I searched for the biaxial strain in the (0001) plane that gives GaBP2 (R3m) a band gap of 0.165 eV, accepting a deviation of 0.040 eV. All runs used r2SCAN with VASP 6.6.1. It should be said that the calculations are restricted to -4.5, -3, -1.5 and 0 %.

At 0 %, the calculation gives 0.712 eV. An extreme setting was used first, and the value it produced is too high. The remaining options are all on one side, so the next run is at −3 %, with the result 0.186 eV. This agrees with 0.165 eV within the tolerance, so no further runs are needed.